Finding the pressure that gives Ga7Te10 (R32) a target lattice parameter c

The task is to find the pressure at which Ga7Te10 (R32) has a lattice parameter c of 17.711 Å, to within 0.040 Å. The calculations use r2SCAN in VASP. The available settings are 0, 2, 4, 6 and 8 GPa, and no others can be used for a run.

The first run, at 0 GPa, gives 18.029 Å. The value so far is too high. Since pressure usually shortens the lattice parameters, the next run uses 2 GPa, which gives 17.707 Å.

This is close enough to 17.711 Å, so the search is complete after two runs. To hit 17.711 Å exactly, interpolation between the runs suggests about 1.98 GPa.